## Share of Ti replaced by Hf and the volume per atom of Ba2SrTi3O9 (Cmmm)

The task is to find the share of Ti replaced by Hf that brings the volume per atom of Ba2SrTi3O9 (Cmmm) to 12.349 Å³. A deviation of up to 0.090 Å³ is accepted. We use PBEsol in VASP. Only the settings 0, 33.3, 66.7 and 100 % are available for runs.

We start at 33.3 %. The result is 12.906 Å³.

The value is too high. A single run gives no direction, so we try 0 %. The result is 12.298 Å³.

The value falls within the tolerance. The search took two runs in all.

The runs suggest, by interpolation, that 12.349 Å³ is reached exactly at about 2.8 %.